The task: find among 14 crystals of two elements one whose mean nearest-neighbour distance is 2.62 Å, within 0.02 Å. I worked through the candidates one at a time with LDA in GPAW 26.7.0.

Each candidate's mean atomic mass was available before the search:

```json
[
  {"candidate": "ZnCu", "structure": "R-3m", "mean atomic mass (u)": 64.5},
  {"candidate": "SrPd", "structure": "Cmcm", "mean atomic mass (u)": 97.0},
  {"candidate": "GeS", "structure": "zinc blende", "mean atomic mass (u)": 52.3},
  {"candidate": "CoGe", "structure": "P2_13", "mean atomic mass (u)": 65.8},
  {"candidate": "MgTe", "structure": "zinc blende", "mean atomic mass (u)": 76.0},
  {"candidate": "SnO2", "structure": "P6_222", "mean atomic mass (u)": 50.2},
  {"candidate": "InAg", "structure": "Fd-3m", "mean atomic mass (u)": 111.3},
  {"candidate": "YPb3", "structure": "Cu3Au type", "mean atomic mass (u)": 177.6},
  {"candidate": "Li5Zn2", "structure": "R-3m", "mean atomic mass (u)": 23.6},
  {"candidate": "CdCl2", "structure": "Pnnm", "mean atomic mass (u)": 61.1},
  {"candidate": "Al3Pt", "structure": "P-6m2", "mean atomic mass (u)": 69.0},
  {"candidate": "ScAl2", "structure": "P6/mmm", "mean atomic mass (u)": 33.0},
  {"candidate": "Ge2Sn", "structure": "antifluorite", "mean atomic mass (u)": 88.0},
  {"candidate": "WMo", "structure": "CsCl type", "mean atomic mass (u)": 139.9}
]
```

To pick the next candidate, I leaned on a pattern seen in earlier results for crystals of two elements: where the mean atomic mass is higher, the mean nearest-neighbour distance is mostly larger as well.

The first candidate is CdCl2, and its mean nearest-neighbour distance comes out as 2.56 Å. The result is below the target, so I picked Al3Pt, whose mean atomic mass is higher at 69.0 u. It gives 2.63 Å. This is the crystal I was looking for, and the search ends after two runs.